## Selecting among crystals that contain tungsten a crystal with a prescribed minimum direct gap

Among 12 crystals that contain tungsten, one is sought whose minimum direct gap equals 0.7 eV within 0.1 eV. The candidates are calculated one after the other with rev-vdW-DF2 in Quantum ESPRESSO. The mean atomic mass is known for every candidate and is given in the following table.

| candidate | structure | mean atomic mass (u) |
|---|---|---|
| WMoTe3Se | P2_1/m | 123.6 |
| WMoSe4 | Cc | 99.3 |
| W3MoTe8 | P-6m2 | 139.0 |
| W3Se2S4 | Cm | 93.1 |
| NbReW2Se8 | Pmm2 | 106.5 |
| W2Se3S | P3m1 | 106.1 |
| WMoTe3Se | Pm | 123.6 |
| WMo3S8 | P-6m2 | 60.7 |
| W2SeS3 | P2_1/m | 90.5 |
| W2Mo2Te7S | Pm | 123.7 |
| WMo3Te2Se6 | P3m1 | 100.1 |
| WO2F2 | Cmcm | 50.8 |

Among crystals that contain tungsten, the minimum direct gap has in earlier results mostly fallen as the mean atomic mass rises, and the search is guided accordingly.

The search begins with NbReW2Se8. Its minimum direct gap is calculated to be 1.0 eV. The result lies above the target. The next choice is therefore WMoTe3Se (Pm), whose mean atomic mass of 123.6 u is higher. Its result is 0.9 eV. Since the value is too high, a candidate with a higher mean atomic mass is chosen, namely W2Mo2Te7S (123.7 u). The calculation gives 0.7 eV. The search is thus complete: this crystal meets the requirement within the tolerance.